### A target mean nearest-neighbour distance for LiBr (rock salt) and the share of Li replaced by Cs that yields it

The mean nearest-neighbour distance of LiBr (rock salt) depends on the share of Li replaced by Cs. We look for the share of Li replaced by Cs that gives 3.3415 Å, within 0.0400 Å. For this we run PBEsol calculations in VASP. Settings in between cannot be run. The allowed settings are 0, 25, 50, 75 and 100 %.

We start at 100 %. The result is 3.6007 Å. The first run used the setting at one end of the range, and its result was too high. Only settings on one side of it are left. The next run uses 50 %. It gives 3.3480 Å. This result matches 3.3415 Å within the tolerance. So the search is complete.